The goal is the strain along [11-20] under uniaxial stress at which TiTaTe4 (P-3m1) has a mean nearest-neighbour distance of 2.7612 Å, to within 0.0008 Å. Each run uses PBE+D3(BJ) in VASP. Only -4.5, -3, -1.5 and 0 % are open to calculation.

The first run, at 0 %, gives 2.7669 Å.
The result is too high, and stretching a crystal usually moves its atoms apart. So -3 % is the next setting. It yields 2.7560 Å.
A straight line through the last two results points to -1.6 %. The nearest setting we can use is -1.5 %. It gives 2.7609 Å.
The target is 2.7612 Å, and this result lies within the tolerance. We stop here.